Goal: find the biaxial strain in the (010) plane at which the volume per atom of ThOs2B2 (Fddd) is 15.40 Å³, give or take 0.01 Å³. The calculations are done with SevenNet-l3i5 in SevenNet 0.13.0. The available settings are 0, +0.5, +1 and +1.5 %, and no others can be run.

Starting at 0 %, we get 15.32 Å³.
We know that stretching a crystal usually gives it more volume. With the current value too low, that points toward +1 %, which comes out at 15.49 Å³.
From a straight line through the last two points, the target should be at roughly +0.47 %. At +0.5 %, the nearest setting, we get 15.40 Å³.
This falls inside the tolerance, so the search is finished.

Below is the complete run log for this search, in the order the runs were made.

| strain (%) | volume per atom (Å³) |
|---|---|
| 0 | 15.32 |
| 1 | 15.49 |
| 0.5 | 15.40 |